Selecting one of the crystals that contain tantalum by its effective hole mass

This experiment searches 13 crystals that contain tantalum for an effective hole mass of 0.663 mₑ, allowing 0.070 mₑ either way. Each candidate is calculated separately with PBEsol, using VASP.

Earlier calculations give the band gap for every candidate, as the following table shows.

```json
[
  {"candidate": "TaAgS3", "structure": "R3c", "band gap (eV)": 0.5},
  {"candidate": "SrTa2Bi2O9", "structure": "I4/mmm", "band gap (eV)": 2.1},
  {"candidate": "TaNb2PO10", "structure": "P4mm", "band gap (eV)": 0.5},
  {"candidate": "LaTa2AgO7", "structure": "I-4m2", "band gap (eV)": 1.1},
  {"candidate": "Mg4Ta2Se9", "structure": "P-3c1", "band gap (eV)": 0.4},
  {"candidate": "Ba3TaNbO8", "structure": "R3m", "band gap (eV)": 4.5},
  {"candidate": "TaCu3As2I2", "structure": "Cc", "band gap (eV)": 0.4},
  {"candidate": "Ta3VS10", "structure": "P-4", "band gap (eV)": 0.3},
  {"candidate": "Ta2O5", "structure": "Pbam", "band gap (eV)": 2.9},
  {"candidate": "Ta3NbRu4Sb4", "structure": "P-43m", "band gap (eV)": 0.5},
  {"candidate": "ScTaO4", "structure": "I4_1md", "band gap (eV)": 3.2},
  {"candidate": "Lu3Y3Ta2O14", "structure": "C2", "band gap (eV)": 3.4},
  {"candidate": "LiTaO3", "structure": "R-3c", "band gap (eV)": 3.2}
]
```

For crystals that contain tantalum, earlier results suggest that the band gap and the effective hole mass mostly rise together. Candidates with a larger band gap are therefore expected to have a larger effective hole mass. We start with TaAgS3. Its effective hole mass comes out as 1.015 mₑ. Since the value is too high, the next crystal should have a smaller band gap. The choice is Ta3VS10, at 0.3 eV, and it yields 0.716 mₑ. The deviation is within the tolerance. The crystal sought has therefore been found after two runs.